Using SIESTA 5.4.2 and AM05, we search for the strain along [110] under uniaxial stress at which GaCo (CsCl type) reaches a mean nearest-neighbour distance of 2.446 Å within 0.001 Å. Calculations are available only at the following settings: -3.6, -2.4, -1.2 and 0 %.

At −2.4 %, the first result is 2.450 Å.

Recall that stretching a crystal usually moves its atoms apart. The value so far being too high, the next run takes −3.6 %, and the result is 2.444 Å.

Here the search ends without success. The results for −3.6 % and −2.4 %, two neighbouring settings, bracket the target of 2.446 Å, and neither is close enough. We report −3.6 % as the closest, with 2.444 Å. A straight line between the two would reach the target at about −3.2 %.